### Search over strain along [11-20] under uniaxial stress for a target volume per atom in MgCdS2 (P3m1)

This section follows a search for the strain along [11-20] under uniaxial stress that brings the volume per atom of MgCdS2 (P3m1) to 24.73 Å³, with a tolerance of 0.01 Å³, based on PBE runs in GPAW 26.7.0. Runs are available at 0, +1.5, +3 and +4.5 % and at no other settings, which means the setting in question can only be one of these.

Starting at 0 %, the calculation gives 24.46 Å³. It is known that stretching a crystal usually gives it more volume. With the current value too low, this pointed the search toward +1.5 %, and the run there gave 24.57 Å³. A straight line through the last two runs reaches the target at about +3.7 %, so the nearest available setting, +3 %, is taken next and gives 24.66 Å³. Drawing a straight line through the two most recent points puts the target at roughly +4.2 %, and the run at +4.5 %, the nearest available setting, yields 24.73 Å³. The target of 24.73 Å³ is reached at +4.5 %, which gives 24.73 Å³, after four runs.